Matching a chosen change in volume per atom among antimony-doped crystals that contain sulfur: a worked exercise

We are given 13 antimony-doped crystals that contain sulfur. We look for one whose change in volume per atom equals 2.13 % to within 0.10 %. Each candidate is calculated separately with r2SCAN+D3(BJ) in the unnamed plane-wave code.

We already know the distance to the site's neighbours for every candidate from earlier calculations. They are collected in the following table.

```
candidate	crystal structure	defect	mean distance to neighbours (Å)
TiSnSe2S2	P3m1	Sb-doped, cell of 24 atoms	2.64
Cd4Te3S	Pmm2	Sb-doped, cell of 32 atoms	3.02
Bi3Te2S	P-3m1	Sb-doped, cell of 36 atoms	3.10
MoSeS	P-6m2	Sb-doped, cell of 24 atoms	2.55
NbSnSeS3	Cm	Sb-doped, cell of 36 atoms	2.47
CdCu2SiS4	Pmn2_1	Sb-doped, cell of 32 atoms	2.50
Bi2Te2S	R-3m	Sb-doped, cell of 35 atoms	2.99
Sn4Se7S	P3m1	Sb-doped, cell of 36 atoms	2.90
TiS2	CdI2 type	Sb-doped, cell of 27 atoms	2.84
Al3Ga5Se4S4	P3m1	Sb-doped, cell of 48 atoms	2.57
HfSn3SeS7	R3m	Sb-doped, cell of 48 atoms	2.62
HfS3	P2_1/m	Sb-doped, cell of 32 atoms	2.87
In2Ag2Se3S	C2	Sb-doped, cell of 32 atoms	2.73
```

Among antimony-doped crystals that contain sulfur, a larger distance to the site's neighbours mostly goes with a smaller change in volume per atom. This is known from earlier results. It helps us choose the next candidate.

1. Step 1: calculate Sb-doped TiS2. The result is 0.30 %.
2. The last result lies below the target. We pick Sb-doped Al3Ga5Se4S4, since its distance to the site's neighbours of 2.57 Å is smaller. Its result is 1.45 %.
3. Too low. Next comes Sb-doped NbSnSeS3, with a smaller distance to the site's neighbours of 2.47 Å. It yields 2.18 %.

The value matches the target within the tolerance. This crystal is the one sought, found after three runs.